# Matching a target minimum direct gap within crystals that contain silicon

Goal: among 9 crystals that contain silicon, one with a minimum direct gap of 6.225 eV, within 0.200 eV. Candidates run one by one with HSE06@PBE in GPAW. Before these runs, each structure was relaxed with PBEsol.

Mean atomic mass, already known, for each candidate:

| candidate | structure | mean atomic mass (u) |
|---|---|---|
| SiSn | P3m1 | 73.40 |
| Si3N4 | I-43d | 20.04 |
| Si2Sn | Cm | 58.29 |
| ZrPtSi | half-Heusler | 104.80 |
| SiGeSn2N4 | Pmc2_1 | 49.27 |
| SiO2 | Imma | 20.03 |
| Si2SnPbO8 | Pmmm | 42.51 |
| Si2SnCO8 | Imm2 | 26.24 |
| Si5PbC6 | Cm | 34.97 |

Earlier results for crystals that contain silicon show that those with a higher mean atomic mass mostly have a smaller minimum direct gap. This guides the choice.

First candidate: SiO2, minimum direct gap 7.177 eV.

This is too high, so a crystal with a higher mean atomic mass is taken next: Si5PbC6, whose mean atomic mass is 34.97 u. It gives 1.876 eV.

Linear estimate from the last two results: mean atomic mass about 22.71 u. Closest remaining is Si3N4, at 20.04 u, giving 5.736 eV.

The search ended without a match after three runs. From the results so far and the search rule, the wanted crystal should have a mean atomic mass between 20.03 u and 20.04 u, but no untried candidate falls in that range. The closest result was that of Si3N4, at 5.736 eV.